A crystal with the target formation energy among crystals that contain rubidium

I looked for a crystal among 11 crystals that contain rubidium whose formation energy is −0.98 eV/atom, allowing 0.10 eV/atom either way, using MACE-MPA-0 in MACE on one candidate at a time. From earlier calculations I already have the volume per atom for every candidate, listed below.

| candidate | structure | volume per atom (Å³) |
|---|---|---|
| RbPH2O4 | Fdd2 | 13.876 |
| Rb3NbO8 | I-42m | 17.723 |
| RbLaHf2O6 | P4/mmm | 14.168 |
| CsRbKScH6 | F-43m | 19.931 |
| RbIO4 | I4_1/a | 21.072 |
| Rb3KPd6Te8 | C2 | 31.709 |
| RbLuSO | R3m | 20.991 |
| CsRbHgPdI6 | P4/nmm | 45.556 |
| Rb4ZnAsP | R3m | 40.454 |
| RbYHf2O6 | P4/mmm | 13.857 |
| RbLaGe2O6 | P4/mmm | 11.849 |

Earlier results for crystals that contain rubidium show that those with a larger volume per atom mostly have a higher formation energy. I use this to guide the choice.

Starting with RbLuSO, I obtain a formation energy of −2.27 eV/atom. Too low, so I move to a larger volume per atom and pick Rb3KPd6Te8 (31.709 Å³). The result is −0.64 eV/atom. The result is too high. Next is RbIO4, whose volume per atom is smaller at 21.072 Å³, and it gives −0.93 eV/atom. So this is the one, found after three runs.